The question is at which biaxial strain in the (0001) plane the density of WP (WC type) equals 11.72 g/cm³, to within 0.05 g/cm³. It is answered by PBE calculations carried out in CP2K. Runs are available only at the following settings: -3, -1.5, 0, +1.5 and +3 %.

The initial calculation at +1.5 % yields 11.98 g/cm³.

The current result is too high. It is known that stretching a crystal usually lowers its density. Accordingly, +3 % is chosen next. Result: 11.74 g/cm³.

The tolerance is met. No further runs are made.